Which biaxial strain in the (11-20) plane brings the density of BaO (NiAs type) to 6.31 g/cm³, within 0.01 g/cm³, can be answered with WC calculations in GPAW, and that is what was done here. Keep in mind that the available settings are limited to -2.4, -1.6, -0.8 and 0 %.

The search begins at 0 %, which gives 6.29 g/cm³.

At this point the result is too low. We know that stretching a crystal usually lowers its density, so the search moves to −0.8 %, and that run gives 6.35 g/cm³. Since −0.8 % and 0 % are neighbours and their results fall on either side of 6.31 g/cm³, there is no setting left between them to try. Neither is within the tolerance, so the best we can report is 0 % with 6.29 g/cm³, along with a linear estimate of about −0.27 % for where the target would be reached.